Which pressure gives Co2NiPdPt2 (C2/m) a lattice parameter a of 8.104 Å, within 0.004 Å? Each run is an EAM calculation in LAMMPS. Calculations can be done at 0, 1.5, 3 and 6 GPa only.

At 0 GPa the calculation gives 8.130 Å. Current value: too high. It is known that pressure usually shortens the lattice parameters. This points to 3 GPa as the next setting, and it gives 8.085 Å. Drawing a straight line through the last two results gives about 1.7 GPa. 1.5 GPa is the nearest setting and yields 8.107 Å. That is near enough to 8.104 Å, so the search ends after three runs.